The task is to find the strain along [11-20] under uniaxial stress at which the band gap of SnPb6S7 (R-3) reaches 0.452 eV, within 0.020 eV. Calculations with HSE06 in VASP answer it. Before these calculations, the structures had been relaxed with PBEsol. Settings are fixed in advance. They are -3, -2, -1 and 0 %, and runs are possible at these only.

The first run is at -2 %. It gives 0.315 eV. The value is too low. With only one run, the right direction is unclear. The second run, at 0 %, gives 0.542 eV.

A straight line through the last two runs reaches the target at about -0.8 %. The nearest available setting is -1 %. It gives 0.444 eV. This lies within the tolerance. The search took three runs.